# Crystals that contain tin selected by net spin moment per atom

Which of 11 crystals that contain tin has a net spin moment per atom of 3.94 μB, to within 0.10 μB? The net spin moment per atom is obtained candidate by candidate from PBE+U calculations in VASP 6.6.1.

Values of volume per atom for the candidates, obtained in earlier calculations, are collected in the table below.

```
candidate    structure  volume per atom (Å³)
RbCoSn3O8           Cm                  13.4
Gd3Ge4Sn         P-62c                  23.6
EuNi4Cu5Sn4     I4/mcm                  16.4
EuPtSn            Pnma                  24.4
K2FeSn2O6       C222_1                  19.7
MgCo2SnO6         Amm2                  11.6
MgMnSnO4          Imma                  12.5
MnSnBO4           Pnma                  13.2
Gd3Pt8Sn3         Pnnm                  20.2
EuCo3Sn2        P6/mmm                  18.2
Eu5NiSn3      P6_3/mcm                  32.1
```

In earlier work on crystals that contain tin, crystals with a larger volume per atom were mostly found to have a larger net spin moment per atom. The search uses this tendency to select candidates.

The initial calculation, for EuPtSn, yields 2.38 μB. The value lies below the target. The search therefore moves to Eu5NiSn3, with a larger volume per atom of 32.1 Å³, and obtains 3.92 μB. This crystal thus meets the target of 3.94 μB within the tolerance and ends the search after two runs.